Picking a crystal from the crystals that contain tungsten by its formation energy

Question for this entry: which of the 13 crystals that contain tungsten reaches a formation energy of -0.2601 eV/atom (within 0.0200 eV/atom)? Each candidate gets its own PET-OMAD-S calculation in UPET.

For each candidate I already have the mean atomic mass:

```
candidate  structure  mean atomic mass (u)
TaW6            Fmmm                 183.4
TaVWC3          P3m1                  75.3
HfW2Si6         C222                  79.4
NbW         I4_1/amd                 138.4
TaWSi2Ge2       C2/m                  94.4
W2MoN3          P3m1                  84.3
W4Mo3           Fmm2                 146.2
TaNbW12         Cmmm                 177.1
Nb2W3           Fmmm                 147.5
TiW2SnS8        C2/m                  65.9
Al10WMo         P312                  45.8
IrW             Pmma                 188.0
W4Mo3         I4/mmm                 146.2
```

Earlier results for crystals that contain tungsten show that those with a higher mean atomic mass mostly have a higher formation energy. I use this to choose the next candidate.

First run: TiW2SnS8, with a formation energy of -0.7112 eV/atom.

That is too low, so next is a crystal with a higher mean atomic mass: TaNbW12, at 177.1 u. It gives -0.0159 eV/atom.

The linear estimate from the last two results is a mean atomic mass of about 138.0 u. The closest remaining candidate is NbW, at 138.4 u, which gives -0.0209 eV/atom.

Above target. Next candidate: W2MoN3, mean atomic mass 84.3 u, which is lower. It gives -0.2687 eV/atom.

That matches -0.2601 eV/atom within tolerance, so I have my crystal.